Finding the share of Zn replaced by Cd that gives Zn4SeS3 (Cm) a desired density

Suppose we need the density of Zn4SeS3 (Cm) to be 4.342 g/cm³, within 0.040 g/cm³. Calculations with Stillinger-Weber in LAMMPS tell us which share of Zn replaced by Cd achieves this. Calculations are available only at the following settings: 0, 25, 50, 75 and 100 %.

The search opens with a run at 100 %, which gives 5.081 g/cm³. Starting at the limit of the range, the first run gave too high a value. The remaining settings all lie on one side of it. Of these, 50 % comes next. Its run gives 4.808 g/cm³.

We are closer but not there yet, so the next run goes further, to 0 %. It yields 4.368 g/cm³. The result lies within the tolerance of the target value, so no further runs are needed.